### Finding the biaxial strain in the (001) plane that gives NaYBi (I4/mmm) a chosen volume per atom

We want the biaxial strain in the (001) plane at which NaYBi (I4/mmm) has a volume per atom of 27.807 Å³, within 0.100 Å³. To find it, runs are made with MACE-MPA-0 in MACE. Runs are possible at -4.5, -3, -1.5 and 0 % and at no other settings.

The search starts at 0 %. The result there is 28.921 Å³.

The current value is too high. It is known that stretching a crystal usually gives it more volume, so the appropriate next step is -3 %, for which the value is 27.492 Å³.

Between -3 % and 0 % the value passes through the target. A run at -1.5 %, within that range, gives 28.185 Å³.

The target of 27.807 Å³ lies between the results for -3 % and -1.5 %, which are neighbouring settings, yet neither result falls within the tolerance. The closer of the two is -3 %, with 27.492 Å³. A straight line between the two results reaches the target at about -2.3 %.

The table below lists every run described above, in the order in which it was carried out.

```
strain (%)  volume per atom (Å³)
0                         28.921
-3                        27.492
-1.5                      28.185
```